Adjusting the biaxial strain in the (0001) plane to obtain a given mean nearest-neighbour distance in MgZn2Cd3S6 (P3m1)

At which biaxial strain in the (0001) plane does the mean nearest-neighbour distance of MgZn2Cd3S6 (P3m1) come to 2.423 Å, within 0.001 Å? I answered this with calculations using PBE in VASP 6.6.1. Only -2, -1, 0, +1 and +2 % can be used as settings.

The first run, at 0 %, gives 2.437 Å.

At this point the result was too high. It is known that stretching a crystal usually moves its atoms apart, so the next run used -1 % and gave 2.430 Å.

A straight line through the last two runs reaches the target at about -2.0 %. The nearest available setting is -2 %, which gives 2.422 Å.

This is within the tolerance of the target, so I stopped the search here.